Finding the share of Sn replaced by Ge at which SnSe (Pnma) has the desired lattice parameter c

This search concerns SnSe (Pnma): which share of Sn replaced by Ge brings its lattice parameter c to 4.4149 Å, within 0.0005 Å? Each run is a calculation with rev-vdW-DF2 in VASP 6.6.1. Runs may be made at 0, 25, 62.5 and 87.5 %. No other settings are possible.

Starting at 0 %, the result is 4.4188 Å.

Since the first run was made at an extreme setting and returned a value that was too high, the search can continue in one direction only. The next run used 25 % and gave 4.4151 Å. This is within the tolerance, and the search ends here.